A crystal with the target change in volume per atom among point defects in crystals that contain antimony

Which of these 9 point defects in crystals that contain antimony has a change in volume per atom of −1.34 %, within 0.10 %? I answered this with PBEsol calculations in the unnamed code, one candidate after another.

For reference, here is the distance to the site's neighbours of every candidate from earlier calculations.

```
candidate   crystal structure                                                              defect  mean distance to neighbours (Å)
ZnSnSb2                 I-42d                                          Ge-doped, cell of 40 atoms                           2.6781
InSb              zinc blende                                          Au-doped, cell of 32 atoms                           2.6565
GaInSb2                   R3m                                          Ge-doped, cell of 32 atoms                           2.7061
CdSbO3                     R3                                          Al-doped, cell of 40 atoms                           2.0183
Ga6Sb3As2P                 Cm                                          Te-doped, cell of 24 atoms                           2.7213
AlSb              zinc blende                                          As-doped, cell of 54 atoms                           2.7721
AlGaInSb3                  Cm                                          Si-doped, cell of 36 atoms                           2.5042
Na2BiSbO4                  C2                                          Cl-doped, cell of 32 atoms                           2.6798
EuZn2Sb2                P-3m1  In-doped, −2% biaxial strain in the (0001) plane, cell of 30 atoms                           2.8200
```

In earlier results for point defects in crystals that contain antimony, the distance to the site's neighbours and the change in volume per atom mostly rise together, with a larger distance to the site's neighbours usually meaning a larger change in volume per atom. This guides my choice. Starting with As-doped AlSb, I obtain a change in volume per atom of 0.46 %. To bring the value down I go to a smaller distance to the site's neighbours: Au-doped InSb at 2.6565 Å gives −1.35 %. This is the crystal I was looking for.